### A target band gap among crystals that contain chlorine

The aim is to find, among 8 crystals that contain chlorine, a crystal whose band gap comes to 1.85 eV within 0.10 eV. The band gap of one candidate at a time is calculated with PBE0 in PySCF 2.15.1. The crystal structures used here had already been relaxed with r2SCAN before these calculations were run. The following table lists the candidates together with their mean atomic masses, which were available beforehand.

```
candidate                   mean atomic mass (u)
LaTeCl (P4/nmm)                              101
CuCl (wurtzite)                               49
CsCdCl3 (cubic perovskite)                    70
LiCl (rock salt)                              21
AgCl (rock salt)                              72
K3I2Cl (P-3m1)                                68
CsSnBrCl2 (P4/mmm)                            80
CuCl (zinc blende)                            49
```

Since earlier results for crystals that contain chlorine show that those with a higher mean atomic mass mostly have a smaller band gap, the mean atomic mass served as a guide in choosing the next candidate.

1. The search starts with CsCdCl3, whose band gap comes out at 3.51 eV.
2. That result is too high, so the next candidate is a crystal with a higher mean atomic mass: LaTeCl, whose mean atomic mass is 101 u. It gives 1.80 eV.

This crystal is therefore the one the search was looking for, found after two runs.